Finding the biaxial strain in the (001) plane at which the strain normal to the plane of CsO2 (I4/mmm) is -0.37 %, within 0.04 %, took several SevenNet-l3i5 calculations in SevenNet, which I describe below. The settings open to us are -2, -1, +1 and +2 %, and no other values can be run.

To begin with I tried -1 %, which gave 0.24 %. The value so far was too high, and since a crystal that is stretched in a plane usually gets thinner across it, the next setting had to lie on the side that corrects this. I chose +1 %, which gave -0.20 %. From a linear estimate based on the last two runs, the target should lie near +1.8 %, so I went to the nearest available setting, +2 %, and got -0.40 %. Since this lies within the tolerance, the search was complete after three runs.